## Finding the strain along [001] under uniaxial stress that gives MgCdTe2 (P-4m2) the wanted volume per atom

At which strain along [001] under uniaxial stress does the volume per atom of MgCdTe2 (P-4m2) reach 34.375 Å³, within 0.010 Å³? We answer this with calculations using PBE+D3(BJ) in SIESTA. We can only run the calculations at the following settings: -2.4, -1.2, 0, +1.2 and +2.4 %. Values in between are not available.

For a start, we try −2.4 %, which gives 34.217 Å³. The value so far is too low. Since stretching a crystal usually gives it more volume, the next run uses −1.2 %, and it gives 34.282 Å³. A linear estimate based on the last two runs points to about +0.5 %. At 0 %, the nearest available setting, the result is 34.375 Å³. Good, that lies within the tolerance of the target value. The search ends here.